For TaVC2 (P-6), we look for the biaxial strain in the (11-20) plane that brings the density to 9.58 g/cm³, within 0.01 g/cm³. Each run uses PBE in VASP. Here the calculations cover -2.4, -1.2, 0, +1.2 and +2.4 % and no other settings.

At 0 %, our first calculation gives 9.65 g/cm³. Right now we are too high. Here the physics helps: stretching a crystal usually lowers its density. That points us to +2.4 %, which gives 9.54 g/cm³. If we draw a straight line through the last two points, it reaches the target near +1.5 %. We run the closest available setting, +1.2 %, and get 9.58 g/cm³. That falls inside the tolerance around the target, and we are done after three runs.